Density of SnS2 (R-3m) as a function of strain along [1-100] under uniaxial stress

This section finds the strain along [1-100] under uniaxial stress giving SnS2 (R-3m) a density of 4.33 g/cm³, within 0.01 g/cm³, using rev-vdW-DF2 calculations in Quantum ESPRESSO 7.5. Runs exist for -2.4, -1.2, 0, +1.2 and +2.4 % only. Other settings are not covered.

Starting value: 4.31 g/cm³ at 0 %. Value so far: too low. Physically, stretching a crystal usually lowers its density. The search therefore moves to -1.2 %, with the result 4.33 g/cm³. This value meets the target within the tolerance, and the search is finished after two runs.